The question is which of 10 crystals that contain zirconium has an elastic constant C44 of 78.14 GPa, within 2.00 GPa. The elastic constant C44 is calculated with EAM in LAMMPS 22 Jul 2025, one candidate at a time.

For each candidate, the mean nearest-neighbour distance was calculated earlier. The table below collects these values.

| candidate | structure | mean nearest-neighbour distance (Å) |
|---|---|---|
| Zr2Ti3 | R-3m | 2.9086 |
| ZrCo2 | cubic Laves | 2.5917 |
| ZrAg5 | P4/mmm | 2.8978 |
| ZrAlCu2 | Heusler | 2.7048 |
| ZrNi3 | Cu3Au type | 2.6269 |
| ZrTiCu2 | P4/mmm | 2.6879 |
| Mg7Zr | Fm-3m | 3.1404 |
| ZrPt8 | I4/mmm | 2.7620 |
| ZrMo2 | cubic Laves | 2.8310 |
| Zr4CoAg | I422 | 2.7876 |

The choice of candidates relies on earlier results for crystals that contain zirconium. There, the elastic constant C44 mostly falls as the mean nearest-neighbour distance rises. Those with a larger mean nearest-neighbour distance mostly have a lower elastic constant C44.

The first candidate is ZrTiCu2. Its elastic constant C44 comes out as 74.30 GPa. Since the value is too low, ZrNi3 follows. Its mean nearest-neighbour distance of 2.6269 Å is smaller. The calculation gives 79.45 GPa. The calculation for ZrNi3 gives 79.45 GPa. The target is met after two runs.